The target was a Young's modulus of 70.14 GPa, with a tolerance of 10.00 GPa, and the candidates were 11 crystals of space group P6_3/mmc. Each run used PBEsol in Quantum ESPRESSO 7.5 and covered a single candidate. The mean nearest-neighbour distance of each candidate was already known from earlier calculations and is listed below.

| candidate | mean nearest-neighbour distance (Å) |
|---|---|
| NiRu2 | 2.5509 |
| GaCuO2 | 1.8805 |
| La | 3.6321 |
| BaAuSb | 3.0251 |
| BaO | 2.6073 |
| KTaO2 | 2.2560 |
| AlInS3 | 2.4154 |
| Na3Sb | 3.1065 |
| NaTaO2 | 2.1872 |
| LiTaO2 | 2.1079 |
| YCuO2 | 1.9191 |

For crystals of space group P6_3/mmc, earlier results indicated that a larger mean nearest-neighbour distance mostly went with a lower Young's modulus. We used this to choose among the candidates. A first run was made for La, giving 45.77 GPa. The value lay below the target, so the search moved to a smaller mean nearest-neighbour distance. For Na3Sb, with 3.1065 Å, the calculation gave 31.49 GPa. The rule of thumb failed for Na3Sb, whose result moved away from the target. Since mean nearest-neighbour distance evidently did not settle the matter alone, we carried on. Since the value was below the target, the search moved to a smaller mean nearest-neighbour distance with BaAuSb, at 3.0251 Å, which gave 74.82 GPa. With the value inside the tolerance around the target of 70.14 GPa, this crystal was the answer, found after three runs.